Selecting from crystals that contain cobalt by density of states near the Fermi level

We seek a crystal among 11 crystals that contain cobalt with a density of states near the Fermi level of 0.76 states/eV per atom, within 0.03 states/eV per atom. The density of states near the Fermi level is computed for one candidate at a time. The calculations use LDA in SIESTA 5.4.2.

Earlier calculations give the mean nearest-neighbour distance of each candidate. The table lists these values.

| candidate | structure | mean nearest-neighbour distance (Å) |
|---|---|---|
| Cs2CoAsI | Ima2 | 2.797 |
| HfCo2Si2 | I4/mmm | 2.326 |
| CoNiSiGe | Pmm2 | 2.332 |
| TiAlCoCu | Pmm2 | 2.377 |
| CoNi2Pd | R3m | 2.434 |
| CoGe | zinc blende | 2.232 |
| CoPtO2 | R-3m | 1.898 |
| Co2RuSi6 | Immm | 2.309 |
| CoPdPtW | Pmmm | 2.633 |
| CoNi2PdB4 | Pm | 1.943 |
| V2CoSe4 | C2/m | 2.389 |

Earlier results for crystals that contain cobalt show a pattern. Those with a larger mean nearest-neighbour distance mostly have a higher density of states near the Fermi level. This guides the choice.

1. First candidate: TiAlCoCu, with a density of states near the Fermi level of 0.71 states/eV per atom.
2. The value falls short of the target. We pick a larger mean nearest-neighbour distance. CoNi2Pd has 2.434 Å and yields 1.24 states/eV per atom.
3. Draw a straight line through the last two points. It meets the target near a mean nearest-neighbour distance of 2.382 Å. V2CoSe4 is closest, at 2.389 Å, and yields 0.74 states/eV per atom.

The result meets 0.76 states/eV per atom. So this crystal is the answer.